This search determined the pressure at which the density of Mg2GeO4 (spinel) equalled 4.39 g/cm³ within 0.01 g/cm³, using WC in GPAW. The available settings were limited to 0, 3, 6 and 9 GPa, and no runs were made at other values.

The first run, at 0 GPa, gave 4.32 g/cm³. It was known that pressure raises the density. As the value was too low, 6 GPa was chosen next, and it gave 4.47 g/cm³. A linear estimate from the last two runs gave about 2.8 GPa, and the calculation was therefore made at 3 GPa, the nearest setting, yielding 4.39 g/cm³. The result lay within the tolerance around the target of 4.39 g/cm³, so no further run was made.